# Setting the transverse strain of LiMnAsO4 (I-4) by adjusting the strain along [001] under uniaxial stress

The aim is to find the strain along [001] under uniaxial stress giving LiMnAsO4 (I-4) a transverse strain of 0.661 %, accurate to 0.070 %. Each run is a PET-OMat-S calculation in UPET. The set of possible runs is fixed: -1.6, -0.8, +0.8 and +1.6 %.

At +0.8 %, the first value obtained is -0.318 %. The current value is too low. It is known that a crystal that is stretched in one direction usually shrinks across it, so -1.6 % is the sensible next step. The run at -1.6 % gives 0.689 %. That is close enough to the target of 0.661 %, and the search stops after two runs.